Problem: find a crystal among 11 crystals that contain calcium with a band gap of 3.241 eV, within 0.100 eV. Method: calculate the band gap with PBE in Quantum ESPRESSO, candidate by candidate.

Earlier calculations give the formation energy of each candidate, as listed in the table below.

| candidate | structure | formation energy (eV/atom) |
|---|---|---|
| Ca3PI3 | Pm-3m | −1.50 |
| CaSiGe2S5 | Cm | −0.62 |
| Ca3Ti2SnO9 | Amm2 | −2.78 |
| BaCaZr2O6 | I-42m | −3.25 |
| BaCa2Ti3O9 | Cmmm | −3.08 |
| CaYScO4 | I4mm | −3.18 |
| CaMgSi | Pnma | −0.44 |
| CaZnCd2O4 | P3m1 | −1.51 |
| CaMnO3 | I4/mcm | −2.29 |
| Cs2CaHgF6 | Fm-3m | −2.72 |
| CaTi2O5 | Pmmn | −3.12 |

Earlier results for crystals that contain calcium show that those with a higher formation energy mostly have a smaller band gap. This guides the choice.

1. The first candidate is CaSiGe2S5, with a band gap of 0.534 eV.
2. The value falls short of the target, which points to a crystal with a lower formation energy. Cs2CaHgF6 has −2.72 eV/atom, and its calculation gives 3.274 eV.

The search is therefore complete after two runs, and this crystal is the answer.